**Which biaxial strain in the (001) plane gives Ti2SiGe (C2/m) the Fermi velocity we want?**

I want the Fermi velocity of Ti2SiGe (C2/m) to come to 3.034 ×10⁵ m/s, within 0.020 ×10⁵ m/s, and I search for the biaxial strain in the (001) plane that achieves this with PBE calculations in FLEUR MaX-R8.1. Runs are available at -1.2, 0, +1.2 and +2.4 % and at no other setting.

At 0 %, the first result is 3.385 ×10⁵ m/s. This is too high, and one run does not tell me which way to go. So I make a second run at −1.2 %, which gives 3.466 ×10⁵ m/s. I went in the wrong direction. The next run is at +2.4 %, on the other side, and it yields 3.032 ×10⁵ m/s. This meets the target of 3.034 ×10⁵ m/s within the tolerance, and the search stops. Exactly 3.034 ×10⁵ m/s would lie at about +2.39 %, interpolating between the runs.